### Finding the biaxial strain in the (0001) plane at which Sb2TeSe2 (R3m) reaches a target volume per atom

At what biaxial strain in the (0001) plane does Sb2TeSe2 (R3m) reach a volume per atom of 27.36 Å³, within 0.05 Å³? Calculations with PBE+D3(BJ) in VASP 6.6.1 can answer that, as follows. Runs can be set up at -2, -1, 0, +1 and +2 %, but not at any setting other than these.

At 0 % the result is 27.85 Å³. The value so far is too high. Since stretching a crystal usually gives it more volume, the next setting to try is −2 %, which gives 27.33 Å³. That counts as a match for the target, and the search is finished after two runs.